Out of 14 crystals of space group R-3 that contain oxygen, I wanted one whose longitudinal speed of sound came to 4.9 km/s within 0.1 km/s. I ran MACE-MPA-0 calculations in MACE, one candidate after another.

The table below gives the known mean atomic mass of each candidate.

| candidate | mean atomic mass (u) |
|---|---|
| Al3InO6 | 29.18 |
| MgZrB2O6 | 23.31 |
| LaMg2SbO6 | 40.53 |
| MgTiBi2O6 | 58.61 |
| Al6WO12 | 28.30 |
| Sc2AlBiO6 | 42.19 |
| Na2TaNbO6 | 41.58 |
| LaYAl2O6 | 37.78 |
| La2ZnSiO6 | 46.73 |
| AlInB2O6 | 25.94 |
| Nd2AlGaO6 | 48.12 |
| LaZn2SbO6 | 48.74 |
| CaPbC2O6 | 36.73 |
| BaTiAl2O6 | 33.52 |

Among crystals of space group R-3 that contain oxygen, earlier results showed mean atomic mass and longitudinal speed of sound mostly moving in opposite directions: a higher mean atomic mass usually meant a lower longitudinal speed of sound. This guided the choice.

1. My first pick was Nd2AlGaO6, with a result of 6.6 km/s.
2. The result was above the target, so the next candidate needed a higher mean atomic mass. I chose MgTiBi2O6 (58.61 u), which gave 4.9 km/s.

The result was within the tolerance, so the search among the crystals ended here after two runs.